For W2Te3S (single layer), we look for the biaxial strain in its plane that brings the band gap to 1.41 eV, to within 0.02 eV, using r2SCAN calculations in VASP 6.6.1. Before these calculations, the crystal structures were relaxed with PBEsol. Runs can be done only at -1.5, 0, +1.5 and +3 %, and at no other settings.

At 0 %, the first result is 1.36 eV. The value is too low so far. One run is not enough to tell which direction helps, so we try +3 % next, which gives 1.05 eV. Since the last step made things worse, we switch to -1.5 %, on the opposite side. The result is 1.41 eV. That is within tolerance of the target, so the search stops here after three runs.